We look for a band gap of 1.7 eV, to within 0.1 eV, among 12 crystals of space group I-4m2, calculating the candidates one by one with PBE+D3 in CP2K 2026.2. The calculations start from structures that had already been relaxed with PBEsol.

Each candidate comes with a known mean atomic mass, as listed below.

```
candidate	mean atomic mass (u)
BaLiGaP2	55
InCuAg2	99
Al5As2P3	38
Al2GaP3	36
Al2Ga2B3As7	54
Al5In2P7	42
AlCuAg2	77
CuAg2Sn	99
Ga5As2P3	59
Al5In2Sb7	87
In5As2P3	82
AlIn2Sb3	104
```

Previous results for crystals of space group I-4m2 point to a simple trend, in which those with a higher mean atomic mass mostly have a smaller band gap. The choice of candidates follows this trend.

1. BaLiGaP2 goes first, with a band gap of 0.4 eV.
2. That is too low, so next comes a crystal with a lower mean atomic mass: Al2GaP3, whose mean atomic mass is 36 u. It gives 1.6 eV.

This crystal meets the target of 1.7 eV within the tolerance, which ends the search after two runs.